At what share of S replaced by Se does the maximum zone-centre vibration frequency of PbS (rock salt) come to 94 cm⁻¹, to within 2 cm⁻¹? I looked for it with MACE-MPA-0, run in MACE 0.3.16. The settings available to me are 0, 25, 50, 75 and 100 %, and nothing in between.

I started at 25 %. That gives 100 cm⁻¹. This is too high. I needed a second point to see the direction. At 50 % I get 94 cm⁻¹. That is within the tolerance, so the search stops here.